Which of 14 films that contain magnesium reaches a surface energy of 1.15 J/m²? A deviation of up to 0.06 J/m² is accepted. The candidates are calculated one after the other, using PBE in VASP. The following table gives the mean nearest-neighbour distance of the candidates. These values come from earlier calculations.

```
candidate,crystal structure,film,mean nearest-neighbour distance (Å)
MgSnN2(11-20),P-6m2,5.6 Å,2.12
Mg2SeS(11-20),P3m1,8.3 Å,2.44
Mg2Zn(10-10),P-62m,18.5 Å,2.86
MgZnO2(100),Pmn2_1,5.0 Å,1.92
MgHf2O5(001),Cmcm,5.2 Å,1.94
MgWO4(001),P2/c,10.0 Å,1.85
Mg2ZnPd(110),Heusler,11.4 Å,2.74
MgNiO2(11-20),R-3m,9.0 Å,2.04
MgFeB4(11-20),P6/mmm,6.0 Å,1.90
Mg4CdSe5(11-20),R3m,8.5 Å,2.55
MgMn2Ir(100),Ama2,4.5 Å,2.59
MgIn2N2(11-20),R-3m,5.0 Å,2.12
MgCu2O3(010),Pmmn,4.8 Å,2.03
MgAl2(0001),CdI2 type,21.5 Å,2.92
```

Guide for the search: earlier results for films that contain magnesium. In these, the surface energy is mostly lower where the mean nearest-neighbour distance is larger. The first candidate is MgFeB4(11-20). Its surface energy comes out as 1.83 J/m². The last result is too high. A crystal with a larger mean nearest-neighbour distance is next. This is Mg2SeS(11-20), with a mean nearest-neighbour distance of 2.44 Å. It gives 0.45 J/m². The value lies below the target. So the next candidate should have a smaller mean nearest-neighbour distance. MgZnO2(100) is chosen, at 1.92 Å. Its result is 1.14 J/m². This crystal is the one sought. The search ends after three runs.